### A search among crystals that contain zirconium for a chosen density

I searched 14 crystals that contain zirconium for a density of 6.949 g/cm³, allowing 0.200 g/cm³. The calculations were made with MACE-MPA-0 in MACE, one candidate after another. Each candidate's mean atomic mass, known in advance, is given below:

| candidate | structure | mean atomic mass (u) |
|---|---|---|
| NaZr2BiO6 | R3 | 51.0 |
| Zr3Ti4VSi8 | Pmm2 | 46.3 |
| Sr2LaZrO6 | Fm-3m | 50.1 |
| ZrTiCu2 | Cm | 66.5 |
| Zr2HfO | C2/c | 94.2 |
| CaZr2PbO6 | Cmmm | 52.6 |
| Zr2CN | P3m1 | 52.1 |
| ZrMoN | P3m1 | 67.1 |
| Zr2HfGeS8 | C222 | 57.5 |
| Mg2ZrHfO6 | P4/mmm | 41.4 |
| ZrNbC2 | P3m1 | 52.0 |
| ZrHfNbN3 | Imm2 | 67.4 |
| ZrAlN | P31m | 44.1 |
| Zr3RuW2Si3 | Amm2 | 91.9 |

In earlier results for crystals that contain zirconium, the mean atomic masses and densities mostly rise together, a higher mean atomic mass going with a higher density. I used this when choosing among the candidates. Starting with ZrMoN, I obtained a density of 8.038 g/cm³. This value is too high. A lower mean atomic mass was called for, so I chose Zr2HfGeS8, at 57.5 u, which gave 3.920 g/cm³. A straight line through the last two results puts the target at a mean atomic mass of about 64.6 u. Of the candidates left, ZrTiCu2 comes nearest, at 66.5 u, and it gave 6.873 g/cm³. That result identifies the crystal I was looking for, and no further candidates were examined.